The task is to determine the pressure that brings the minimum direct gap of HfSn2Pb3O9 (P4/mmm) to 2.32 eV within 0.03 eV. All runs use PBE in VASP 6.6.1. The accessible settings are limited to 0, 2.5, 5 and 10 GPa.

The first run, at 0 GPa, gives 2.17 eV. The extreme setting used first gave a value below the target, so the search continues on one side only, with 5 GPa. The result is 2.50 eV. From a straight line through the two latest results, the target falls at roughly 2.3 GPa. The closest available setting is 2.5 GPa. It yields 2.34 eV. The result meets the target of 2.32 eV within tolerance. The search ends after three runs.